We sought the biaxial strain in the (001) plane at which the minimum direct gap of MgZnAl4O8 (F-43m) reaches 4.11 eV, within 0.02 eV, using PBE calculations in VASP 6.6.1. The crystal structures had been relaxed beforehand with a different method, PBEsol. Only the settings 0, +1.2, +2.4 and +3.6 % can be computed.

At 0 %, the first calculation gave 4.47 eV. The search began at an extreme setting. That run gave a value above the target. All remaining candidates therefore lie on one side. The next run, at +1.2 %, gives 4.35 eV.

Drawing a straight line through the last two results gives about +3.6 % for the target. The closest setting available, +3.6 %, gave 4.12 eV. This lies within the tolerance of the target value. No further runs are needed.